This section asks one question. What biaxial strain in the (0001) plane gives Sc2Ge2Te5 (P-3m1) a band gap of 0.44 eV, within 0.02 eV? Runs with rev-vdW-DF2 in VASP settle it. The available settings are -2.25, -1.5, -0.75 and 0 %. No others can be used.

First, a run at -0.75 %. It gives 0.59 eV. This value is too high. With only one run, the direction is open. A second run at 0 % gives 0.65 eV. Drawing a straight line through the last two results gives about -2.62 %. The run at -2.25 %, the nearest setting, yields 0.41 eV. The target falls between the values at -2.25 % and -0.75 %. A run at -1.5 %, in between, gives 0.50 eV. The search ends without a match. The settings -2.25 % and -1.5 % are neighbours, and the target of 0.44 eV lies between their results. Neither result is within the tolerance. The closest is -2.25 %, with 0.41 eV. A straight line between the two results reaches the target at about -2.00 %.